The task is to find, among 14 crystals that contain selenium, a crystal whose band gap is 1.032 eV within 0.060 eV. We use PBE+D4 in CP2K and calculate one candidate after the other. All calculations start from structures relaxed beforehand with PBEsol. The following table gives the known mean atomic mass for each candidate.

| candidate | structure | mean atomic mass (u) |
|---|---|---|
| Cd6TeSe2S3 | Cm | 88.0 |
| Zn4Te2SeS | P1 | 78.5 |
| BiSbSe3 | Cc | 113.5 |
| Zn2SeS | P6_3mc | 60.4 |
| K2SeS2 | Cmc2_1 | 44.3 |
| RbLiSe2 | P6_3/mmc | 62.6 |
| Zn5SeS4 | R3m | 53.4 |
| MgCd4Se4S | Imm2 | 82.2 |
| K4Se5S | Cm | 58.3 |
| Zn2Hg2Te2SeS | P3m1 | 112.3 |
| ZnHgTeSe | R3m | 118.1 |
| NaLiSe2 | P6_3/mmc | 47.0 |
| Zn4Te2SeS | Amm2 | 78.5 |
| Zn2Hg2TeSe2S | R3m | 106.2 |

Earlier results for crystals that contain selenium show that those with a higher mean atomic mass mostly have a smaller band gap. We use this to guide the choice.

Our first run is for Zn4Te2SeS (Amm2), which gives 0.941 eV. That is too low, so the next candidate should have a lower mean atomic mass: RbLiSe2, with 62.6 u. It gives 0.910 eV. With RbLiSe2, the result moved the wrong way. The rule of thumb does not always hold, so other things besides the mean atomic mass matter. The search continues. Since we are below the target, we move to a lower mean atomic mass and try K4Se5S, with a mean atomic mass of 58.3 u. This gives 0.732 eV. The result for K4Se5S is further off, although the rule of thumb said otherwise. This shows that the mean atomic mass does not tell the whole story. We go on. Since we are below the target, we move to a lower mean atomic mass and try K2SeS2, with a mean atomic mass of 44.3 u. This gives 1.017 eV. That meets the target of 1.032 eV within the tolerance, so this is the crystal we wanted.